### Finding the biaxial strain in the (010) plane at which FeNiPdPt (Pmmm) reaches a target mean nearest-neighbour distance

At what biaxial strain in the (010) plane does FeNiPdPt (Pmmm) reach a mean nearest-neighbour distance of 2.5264 Å, within 0.0060 Å? Calculations with EAM in LAMMPS 22 Jul 2025 can answer that, as follows. Only the following settings can be run: -4.5, -3, -1.5 and 0 %.

The first run, at 0 %, gives 2.6026 Å.

The value so far is too high. Since stretching a crystal usually moves its atoms apart, the next setting to try is -3 %, which gives 2.5245 Å.

That falls within the tolerance around the target, which ends the search.

Exactly 2.5264 Å would lie at about -2.93 %, judging by interpolation between the runs.